Crystals that contain magnesium: selection by maximum zone-centre phonon frequency without LO shift

This section searches 13 crystals that contain magnesium for one with a maximum zone-centre phonon frequency without LO shift of 427.8 cm⁻¹ to within 30.0 cm⁻¹, calculating the maximum zone-centre phonon frequency without LO shift of each candidate in turn with r2SCAN in the unnamed code. Earlier calculations give the following values of the volume per atom for the candidates.

| candidate | volume per atom (Å³) |
|---|---|
| Mg3ZnO4 (Pm-3m) | 9.413 |
| Mg2Zn2CdTe5 (Imm2) | 31.912 |
| MgHfN2 (I4_1/amd) | 11.155 |
| MgPb3Te2Se2 (R3m) | 29.930 |
| MgCdSi2P4 (I-4) | 21.043 |
| MgZn4S5 (I-4m2) | 20.162 |
| MgSb2 (I4/mcm) | 25.471 |
| MgH2 (Pbcn) | 9.881 |
| MgGeO3 (R-3) | 9.695 |
| MgCu2SnSe4 (I-42m) | 24.015 |
| Mg2SnO4 (spinel) | 11.248 |
| MgTaNbO6 (P-42_1m) | 11.400 |
| MgZn2Se3 (P3m1) | 23.880 |

For crystals that contain magnesium, earlier results indicate that the maximum zone-centre phonon frequency without LO shift is mostly lower when the volume per atom is larger. This is used to select candidates.

The search begins with MgGeO3, for which the calculated maximum zone-centre phonon frequency without LO shift is 713.8 cm⁻¹.

The result is too high. MgZn4S5, with a larger volume per atom of 20.162 Å³, follows and gives 411.1 cm⁻¹.

This crystal satisfies the tolerance for the target value 427.8 cm⁻¹, which ends the search after two runs.